The candidates are 12 crystals of space group R3m that contain sulfur. The goal is a minimum direct gap of 2.33 eV, within 0.05 eV. We calculate the minimum direct gap of one candidate after another, with r2SCAN in VASP.

The mean atomic mass of each candidate is already known:

```
candidate	mean atomic mass (u)
Zn3Cd2Se2S3	67.51
Zn4CdSe2S3	62.81
Be4CdS5	30.88
CdGeTeS	86.17
HfTeS	112.72
CuSiPS	38.67
Cd4HgS5	81.05
Mg4CdS5	36.99
BeHgS2	68.43
ZnPbTeS	108.06
GeSnSeS	75.59
Tl3AsS3	112.03
```

Among crystals of space group R3m that contain sulfur, earlier results link mean atomic mass and minimum direct gap. A higher mean atomic mass mostly means a smaller minimum direct gap. We pick candidates on that basis. Start with Tl3AsS3. The result is 1.40 eV. Below the target. The next candidate, BeHgS2, has a lower mean atomic mass of 68.43 u. It gives 1.20 eV. The rule of thumb did not hold for BeHgS2. Its result moved away from the target. The mean atomic mass is not all that counts. The search goes on. With the last result too low, Be4CdS5 follows (mean atomic mass 30.88 u, which is lower), and it gives 2.30 eV. This crystal fits. The search stops here.